## The lattice parameter a of TaP (NiAs type) as a function of pressure

Problem: determine the pressure that gives TaP (NiAs type) a lattice parameter a of 3.251 Å ± 0.002 Å. Method: MACE-MPA-0, as run in MACE. Calculations are available only at the following settings: 0, 2.5, 5 and 7.5 GPa.

The search starts at 0 GPa. The result there is 3.268 Å.

The current value is too high, and pressure usually shortens the lattice parameters. Accordingly, 5 GPa is chosen next. It gives 3.246 Å.

With the target enclosed by the runs at 0 GPa and 5 GPa, we run at 2.5 GPa, which lies between them, and obtain 3.257 Å.

Results for the neighbouring settings 2.5 GPa and 5 GPa enclose the target of 3.251 Å, but no available setting lies within the tolerance. The best result is that of 5 GPa: 3.246 Å. A linear estimate places the target at about 3.9 GPa.